# Finding the biaxial strain in the (0001) plane that gives TiB2 (P6/mmm) a chosen density

What biaxial strain in the (0001) plane brings the density of TiB2 (P6/mmm) to 4.60 g/cm³? We accept anything within 0.02 g/cm³ and find it with PBEsol calculations in the unnamed code. Keep in mind that runs are possible only at -4.5, -3, -1.5 and 0 %, and at no other setting.

We begin at -3 %, which gives 4.81 g/cm³.

The result is too high. It helps to recall that stretching a crystal usually lowers its density. Following that, we try 0 %, which gives 4.59 g/cm³.

That is within the tolerance of the target, so the search ends here.